# Tuning the lattice parameter a of GaN (zinc blende) through the share of Ga replaced by Cr

The question here is at which share of Ga replaced by Cr the lattice parameter a of GaN (zinc blende) reaches 4.4914 Å, within 0.0004 Å, and we answer it with r2SCAN+rVV10 calculations in the unnamed plane-wave code. What we have to work with is a fixed set of settings, namely 0, 3.7, 6.25 and 12.5 %.

The first run is at 12.5 %, and it comes out at 4.4971 Å.

The first run lay at the limit of the available settings, and its value is too high. Of the settings left, 6.25 % is taken next. The result is 4.4938 Å.

From the last two runs, a straight line suggests about 1.7 %. So 0 % is next, being the nearest we have, and it comes out at 4.4883 Å.

A straight line through the last two runs reaches the target at about 3.5 %. The nearest setting we can use is 3.7 %, and it gives 4.4914 Å.

That is within the tolerance of the target, so the search stops here.

To keep track of everything, the table below collects every run described above, in the order it was made.

\begin{tabular}{lr}
\hline
share replaced (\%) & a (Å) \\
\hline
12.5 & 4.4971 \\
6.25 & 4.4938 \\
0 & 4.4883 \\
3.7 & 4.4914 \\
\hline
\end{tabular}